**Biaxial strain in the (110) plane and the density of Si (diamond)**

The task is to find the biaxial strain in the (110) plane at which the density of Si (diamond) reaches 2.340 g/cm³, within 0.005 g/cm³. modified Tersoff calculations in LAMMPS 22 Jul 2025 provide the answer. The available runs cover -1.5, -0.75, 0, +0.75 and +1.5 % and no settings in between.

Starting at 0 %, the result is 2.326 g/cm³. The current result is too low, and stretching a crystal usually lowers its density. The search therefore tries -1.5 % next and obtains 2.380 g/cm³.

The runs at -1.5 % and 0 % enclose the target. A run at -0.75 %, between the two, yields 2.352 g/cm³. This search ends without a qualifying setting. The neighbouring settings -0.75 % and 0 % bracket the target of 2.340 g/cm³, and neither falls within the tolerance. The closest result belongs to -0.75 %, at 2.352 g/cm³. Linear interpolation between the two results gives about -0.40 % for the target.